# Picking a crystal by volume per atom among crystals of space group Cm

Here's a search through 10 crystals of space group Cm for a volume per atom of 10.5 Å³ (tolerance 0.9 Å³). Each volume per atom is a PBEsol calculation in VASP 6.6.1, done one candidate at a time.

The mean atomic mass is already known for every candidate:

\begin{tabular}{lr}
\hline
candidate & mean atomic mass (u) \\
\hline
Al6Sb3AsP2 & 55.3 \\
Si4Ge2Pb3C5 & 67.1 \\
Cd3Hg3Te5Se & 138.0 \\
Al4As3P & 45.5 \\
TaMoSi2Ge2 & 79.7 \\
GeSn7 & 112.9 \\
VMoH & 49.3 \\
Ge9Pb & 86.1 \\
Sc2AlInN4 & 36.0 \\
AlGaIn3As5 & 81.6 \\
\hline
\end{tabular}

Looking at earlier results for crystals of space group Cm, those with a higher mean atomic mass tend to have a larger volume per atom. I used that to pick candidates.

Starting with AlGaIn3As5, the calculated volume per atom is 25.9 Å³. Since the result is above the target, I picked a crystal with a lower mean atomic mass, Sc2AlInN4 with 36.0 u, and got 10.9 Å³. This one meets the target of 10.5 Å³, so the search ends here after two runs.